**Screening crystals that contain magnesium for a target effective hole mass**

Which of 13 crystals that contain magnesium reaches an effective hole mass of 2.584 mₑ, within 0.040 mₑ? Candidates are calculated one after another with PBEsol in GPAW 26.7.0. Earlier calculations give the band gap for each candidate:

```
candidate,band gap (eV)
MgZnTe2 (P-4m2),1.549
MgZn3Te2Se2 (P3m1),0.711
CaMgH4 (I4_1md),2.943
MgZn4Hg3S8 (Pm),0.718
Li4Mg4Bi3As (P-43m),0.529
Mg6Zn2Te7Se (Imm2),0.512
CaMg2BiAs (P3m1),0.572
MgPbS2 (R-3m),0.689
MgCN2 (R-3m),3.672
MgTiS3 (R-3),0.769
MgPb2Se2S (Immm),0.526
Mg2TiO4 (I-42d),4.271
Mg2Ag4SiGeTe8 (C2),0.362
```

In earlier results for crystals that contain magnesium, the band gap and the effective hole mass mostly rise together. A candidate with a larger band gap is therefore expected to have a larger effective hole mass. The search starts with CaMgH4: effective hole mass is 1.210 mₑ. The result is below target. Next is Mg2TiO4, with a larger band gap of 4.271 eV, giving 2.607 mₑ. With this result inside the tolerance, this crystal is the answer. The search ends.